Here is the search for a formation energy of -1.461 eV/atom, within 0.100 eV/atom, among 13 crystals of four elements. The formation energy was calculated for one candidate at a time, with MACE-MPA-0 in MACE. The candidates' mean nearest-neighbour distances, from calculations done earlier, are set out in this table:

```
candidate    structure  mean nearest-neighbour distance (Å)
Co3Ni4Pd8Pt        R3m                                2.588
HfTi2CN2          Immm                                2.176
ZrSnPb2O6        Fm-3m                                2.245
Cr3Ag2TeS6       P-62m                                2.409
Zr2TiNbO8         C2/m                                2.044
Ca3In3CdPb        R-3m                                3.357
Zn2SiGeP4           Pc                                2.312
FeCo3Ni3Pt       P-4m2                                2.513
AlGa2InS6           R3                                2.421
SrSc2ZrO6       P2_1/c                                2.035
Ba2HfRuO6       P4/mmm                                2.220
MgHfAl2O6       P4/mmm                                1.966
Ni3RuSi3Ge          Pm                                2.347
```

Earlier results for crystals of four elements show that those with a larger mean nearest-neighbour distance mostly have a higher formation energy, and I used that to guide the choice. I started with Zn2SiGeP4, which came out at -0.275 eV/atom. Since the result is above the target, I picked MgHfAl2O6, whose mean nearest-neighbour distance is smaller, at 1.966 Å. It came out at -2.788 eV/atom. Drawing a straight line through the two latest results gives about 2.149 Å for the mean nearest-neighbour distance. HfTi2CN2, at 2.176 Å, is the nearest of the remaining crystals, and its result was -1.519 eV/atom. So this is the crystal in question, and the search ended after three runs.